### A hunt through crystals that contain silicon for a given band gap

Can one of 8 crystals that contain silicon reach a band gap of 5.359 eV? A match within 0.200 eV counts. We test candidates one after another with PBEsol, run in ABINIT.

Earlier calculations give the volume per atom of each candidate. The table lists them.

| candidate | volume per atom (Å³) |
|---|---|
| Ru4Si3Pb (R3) | 14.42 |
| SnGeSiC (Pmm2) | 17.82 |
| HfSi2O6 (C222) | 16.88 |
| TiTa2Si6 (C222) | 14.13 |
| SiGeO4 (P2_12_12) | 8.42 |
| HfWSi (P3m1) | 17.41 |
| HfSiC2 (R3m) | 12.97 |
| SiO2 (P4_2/mnm) | 7.82 |

The choice follows a trend seen in earlier results for crystals that contain silicon. In these crystals, the band gap mostly falls as the volume per atom rises. A larger volume per atom usually means a smaller band gap.

1. We start with SnGeSiC. The result is 0.000 eV.
2. That is too low. So the next crystal should have a smaller volume per atom. We pick SiGeO4, with 8.42 Å³. It gives 3.396 eV.
3. Too low. SiO2 has a smaller volume per atom, namely 7.82 Å³, so it comes next. It gives 5.467 eV.

The result is within the tolerance of the target value. This crystal is the answer.